# Locating the biaxial strain in the (001) plane that gives Si4Ge4SnC (Cm) a chosen mean nearest-neighbour distance

The aim is to find the biaxial strain in the (001) plane at which the mean nearest-neighbour distance of Si4Ge4SnC (Cm) reaches 2.2519 Å, to within 0.0010 Å. Calculations with r2SCAN in VASP are used for this. Only the following settings can be calculated: -0.8, 0, +0.8 and +1.6 %.

The search starts at 0 %, which gives 2.2385 Å. Because stretching a crystal usually moves its atoms apart, a value that is too low points towards +0.8 %. That setting yields 2.2453 Å. A straight line through the last two runs reaches the target at about +1.58 %. The nearest available setting is +1.6 %, which gives 2.2520 Å. That is close enough to 2.2519 Å, and the search finishes here.